### Finding the pressure that gives Li2NbBiO6 (R-3) a chosen lattice parameter c

Calculations with PBE in the unnamed code are used to find out at which pressure the lattice parameter c of Li2NbBiO6 (R-3) equals 14.4522 Å, within 0.0100 Å. Only the following settings are available for runs: 0, 2, 4, 6 and 8 GPa.

At 4 GPa, the starting point, the result is 14.3087 Å. At this stage the value is too low. Physics helps with the next step: pressure usually shortens the lattice parameters. We therefore choose 2 GPa, which gives 14.3767 Å. From a straight line through the last two points we estimate −0.2 GPa. The closest setting available is 0 GPa, giving 14.4514 Å. That is within the tolerance, and the search is complete.